Target: volume per atom of Si5PbN8 (R-3m) equal to 9.986 Å³, within 0.030 Å³. The biaxial strain in the (0001) plane needed is found from GFN1-xTB calculations in tblite. Only the settings 0, +1.5, +3 and +4.5 % are available for calculation.

At 0 %, 9.752 Å³ is obtained. Result so far: too low. It is known that stretching a crystal usually gives it more volume. Accordingly, +3 % was run next and gave 10.189 Å³. The linear estimate is about +1.6 %. Nearest setting: +1.5 %. Result: 9.969 Å³. The value is within the tolerance, and the search was stopped here, after three runs.